# The biaxial strain in the (100) plane that brings W4Mo (C2/m) to the wanted mean nearest-neighbour distance

The task is to find the biaxial strain in the (100) plane at which W4Mo (C2/m) has a mean nearest-neighbour distance of 2.7407 Å, within 0.0020 Å. I use PET-OMat-S calculations in UPET for it. I can run the calculations at 0, +0.8, +1.6 and +2.4 % and at no other settings.

The first result, at 0 %, is 2.7524 Å.

The first run was made at an extreme of the available settings, and the value obtained was too high. Only the settings on one side therefore remain, and +0.8 % is taken next. It gives 2.7397 Å. That result is close enough to 2.7407 Å, and the search ends after two runs.